## A worked example: setting the band gap of CdTe (wurtzite) through the thickness of a film with (11-20) faces

Here the aim is to adjust the thickness of a film with (11-20) faces until the band gap of CdTe (wurtzite) comes within 0.020 eV of 1.549 eV. Each run is a calculation with PBE+D3(BJ) in GPAW 26.7.0. These calculations start from crystal structures that had been relaxed with PBEsol. It should be kept in mind that runs are possible at 6.9, 9.2, 11.5 and 13.8 Å and at no other settings.

Our starting point is 6.9 Å, which gives 1.863 eV. Since the first run sat at the edge of the available settings and its value was too high, the remaining settings all lie on one side. Of these, 11.5 Å is tried next and gives 1.537 eV. The value agrees with the target of 1.549 eV within the tolerance, which concludes the search after two runs.